The target here is a minimum direct gap of 6.88 eV for AlGaO3 (R-3), accepted within 0.03 eV. Runs at different values of the pressure are calculated with PBE0@PBE in GPAW 26.7.0 until one meets it. The crystal structures used here were relaxed beforehand with PBE. The set of settings for which runs can be carried out is fixed to 0, 4, 8 and 12 GPa.

At 0 GPa, the first calculation gives 6.28 eV. With the first run at the edge of the available settings already too low, the search can only continue in one direction. It proceeds to 8 GPa, where the result is 6.69 eV. The last two results define a straight line that reaches the target at about 11.7 GPa. Since the closest setting available is 12 GPa, the next run uses it and gives 6.88 eV. With this result inside the tolerance, the workflow stops, having used three runs in total.